To find the biaxial strain in the (001) plane that brings the minimum direct gap of AlGaIn4Se3S3 (Cm) to 1.158 eV (within 0.020 eV), I ran a series of LDA calculations with CP2K. The crystal structures were relaxed beforehand with PBE+D3(BJ), not with the method used for these values. The choice is limited to -2, -1, 0, +1 and +2 %, so any answer has to be one of those.

Starting at 0 %, the run gives 1.298 eV.

Too high, but a single run doesn't show the trend. A second run at +1 % gives 1.162 eV. The result is within the tolerance around the target, which ends the search after two runs.